Which of the crystals of four elements has the wanted formation energy

Which of 12 crystals of four elements comes to a formation energy of −1.61 eV/atom, within 0.06 eV/atom, is found by calculating the candidates one after another with PBEsol in VASP. The table below gives the mean nearest-neighbour distance for each candidate, taken from earlier calculations.

```
candidate	mean nearest-neighbour distance (Å)
Eu2CuAgAs2 (P-6m2)	2.71
AlGa3P3N (R3m)	2.13
Ba2MnIn2O6 (I4/mmm)	2.14
ZrHf2TaSi4 (Pmm2)	2.66
Ca4InAuN2 (Amm2)	2.47
RbGe2AsBr2 (P-6m2)	2.96
Mn3Fe3GeSn (P-6m2)	2.49
ZrTiVN3 (P3m1)	2.12
ScAl2GaN4 (P-42m)	1.94
Hf2TiCN2 (I4mm)	2.17
MnAl2CoPt4 (R-3m)	2.60
La2MgHfO6 (R-3)	2.12
```

In earlier results for crystals of four elements, the mean nearest-neighbour distance and the formation energy have mostly risen together, so that a larger mean nearest-neighbour distance meant a higher formation energy. The search follows this trend. Starting with RbGe2AsBr2, we find a formation energy of −0.60 eV/atom. To bring the value down toward the target, we take MnAl2CoPt4, with a smaller mean nearest-neighbour distance of 2.60 Å. Its result is −0.55 eV/atom. The rule of thumb does not hold for MnAl2CoPt4, whose result moved away from the target. Other things besides the mean nearest-neighbour distance matter, so the search continues. To bring the value down toward the target, we take Hf2TiCN2, with a smaller mean nearest-neighbour distance of 2.17 Å. Its result is −1.65 eV/atom. The value now falls within the accepted range around the target, so this is the crystal the search was after.